I wanted to know at which biaxial strain in its plane the mean nearest-neighbour distance of Ge2SeS (single layer) would come to 2.420 Å, within 0.001 Å. This was worked out with LDA calculations in CP2K. For this question, the available settings were -1.2, 0, +1.2 and +2.4 %, and each run used one of these values.

A first run was made at 0 %. It gave 2.425 Å. The value was above the target. Since one run could not show the direction, a second run was made at +2.4 %, which gave 2.416 Å. The last two runs, joined by a straight line, pointed to about +1.3 %. Since the nearest available setting was +1.2 %, the run was made there. It gave 2.420 Å. The result was within the tolerance, and the search ended here after three runs.